Which of 10 crystals that contain magnesium has a band gap of 4.61 eV, within 0.20 eV? The band gap is calculated for one candidate at a time, with HSE06 in the unnamed plane-wave code. The geometries were taken from an earlier relaxation with r2SCAN. The candidates are listed below together with their known mean atomic mass.

| candidate | mean atomic mass (u) |
|---|---|
| Ca3MgC8 (Immm) | 20 |
| MgCd2NiO4 (P3m1) | 46 |
| Mg3ZnS4 (P-43m) | 33 |
| MgCd2HgS4 (I-42m) | 72 |
| Mg2VGaP4 (I-4) | 37 |
| MgAg2SnS4 (I-42m) | 61 |
| Sr3MgO (Pm-3m) | 61 |
| MgGeO3 (Cmcm) | 29 |
| SrMg2InSn (I4mm) | 74 |
| MgCdSi2P4 (I-4) | 40 |

Earlier results for crystals that contain magnesium show that those with a higher mean atomic mass mostly have a smaller band gap. This was used to guide the choice of candidates.

1. The search begins with Mg3ZnS4, which gives 4.10 eV.
2. The last value lies below the target. Moving to a lower mean atomic mass, MgGeO3 (29 u) is calculated, and 4.73 eV is obtained.

The target of 4.61 eV is matched within the tolerance by this crystal, and the search was closed after two runs.